A mean nearest-neighbour distance to order: picking from crystals of space group P3m1

One by one, 12 crystals of space group P3m1 can be calculated with PBEsol in the unnamed plane-wave code. The question is which of them has a mean nearest-neighbour distance of 2.18 Å, within 0.02 Å.

What is known in advance is the mean atomic mass of each candidate, given in the following table.

| candidate | mean atomic mass (u) |
|---|---|
| ScAlAsN | 40 |
| AlIn2SbP2 | 73 |
| Mn3Co2PtSb3 | 94 |
| ScAl3N4 | 23 |
| Ta2Nb2CN3 | 75 |
| AlGaIn2Sb4 | 102 |
| Zn5HgTe3Se3 | 96 |
| CoNiPt | 104 |
| Nb4MoCN4 | 54 |
| Zn5HgSe2S4 | 68 |
| NbMoN | 68 |
| Li3Au3AsP | 90 |

Within crystals of space group P3m1, earlier results link a higher mean atomic mass to a larger mean nearest-neighbour distance in most cases. That link steers the choice.

First up is AlGaIn2Sb4, which gives 2.72 Å.

The result lies above the target. We move to a crystal with a lower mean atomic mass, ScAlAsN (40 u), and get 2.08 Å.

A straight line through the last two results puts the target at a mean atomic mass of about 50 u. Of the crystals left, Nb4MoCN4 comes nearest, at 54 u, and gives 2.19 Å.

That matches the target of 2.18 Å within the tolerance, so the search ends with this crystal.